# Finding a chosen change in volume per atom among mercury-doped crystals

Using the unnamed code with r2SCAN, candidates among 14 mercury-doped crystals are calculated one by one until one has a change in volume per atom of 3.065 %, within 0.100 %.

Known distance to the site's neighbours values for the candidates, from earlier calculations:

| candidate | crystal structure | defect | mean distance to neighbours (Å) |
|---|---|---|---|
| AlGaO3 | R-3 | Hg-doped, cell of 40 atoms | 2.23 |
| InAs | zinc blende | Hg-doped, cell of 32 atoms | 2.64 |
| InN | zinc blende | Hg-doped, cell of 32 atoms | 2.29 |
| ZnSiP2 | I-42d | Hg-doped, cell of 40 atoms | 2.51 |
| CdTe | wurtzite | Hg-doped, cell of 36 atoms | 2.85 |
| VGaC2 | P3m1 | Hg-doped, cell of 32 atoms | 2.57 |
| AlAs | rock salt | Hg-doped, cell of 32 atoms | 2.76 |
| GaF3 | R-3c | Hg-doped, cell of 32 atoms | 2.15 |
| ScGaInSb3 | I4mm | Hg-doped, cell of 30 atoms | 3.04 |
| Al6SbAs5 | P3m1 | Hg-doped, cell of 48 atoms | 2.61 |
| GaIn2SbAs2 | P3m1 | Hg-doped, cell of 36 atoms | 2.73 |
| CaAl2O4 | P2_1/m | Hg-doped, cell of 56 atoms | 2.15 |
| Al6InSb7 | R3m | Hg-doped, cell of 56 atoms | 2.77 |
| Al2O3 | R-3c | Hg-doped, cell of 70 atoms | 2.19 |

Choice of candidate uses a trend from earlier results: among mercury-doped crystals, those with a larger distance to the site's neighbours mostly have a smaller change in volume per atom. First candidate: Hg-doped VGaC2, with a change in volume per atom of -0.774 %. The result lies below the target. The next candidate therefore has a smaller distance to the site's neighbours: Hg-doped GaF3, at 2.15 Å, which gives 3.014 %. Match found. The search ends with this crystal.